**Tuning the density of YVO4 (I4_1/amd) through the biaxial strain in the (100) plane**

Using VASP and HSE06, we look for the biaxial strain in the (100) plane at which the calculated density of YVO4 (I4_1/amd) equals 4.20 g/cm³, allowing a deviation of 0.01 g/cm³. The calculations in this exercise can only be run at the following settings: -2, -1, 0, +1 and +2 %.

We begin with a run at 0 %, which gives 4.26 g/cm³. Since the value is too high and stretching a crystal usually lowers its density, there is no need to test settings on the other side. The next run, at +1 %, produces 4.20 g/cm³. Since the value now falls within the tolerance, no further runs are needed, and the search finishes after two runs.